# Locating the biaxial strain in the (001) plane at which Cd4SeS3 (Pmm2) reaches a set volume per atom

The aim is to find the biaxial strain in the (001) plane at which Cd4SeS3 (Pmm2) has a volume per atom of 27.356 Å³, to within 0.020 Å³. Calculations use MACE-MPA-0 in MACE. Runs are possible only at -0.8, 0, +0.8 and +1.6 %, so the answer is limited to these settings.

At 0 %, the first result is 27.219 Å³. Setting +1.6 % is tried next and gives 27.395 Å³. The choice follows from the last result being too low, since stretching a crystal usually gives it more volume. With the target bracketed by 0 % and +1.6 %, we choose +0.8 % in between and obtain 27.316 Å³. The search ends without a match. Settings +0.8 % and +1.6 % are neighbours, and their results enclose 27.356 Å³, yet both fall outside the tolerance. Closest is +1.6 % at 27.395 Å³. Linear interpolation puts the target near +1.21 %.

Every run described above appears in the following table, in order of execution.

| strain (%) | volume per atom (Å³) |
|---|---|
| 0 | 27.219 |
| 1.6 | 27.395 |
| 0.8 | 27.316 |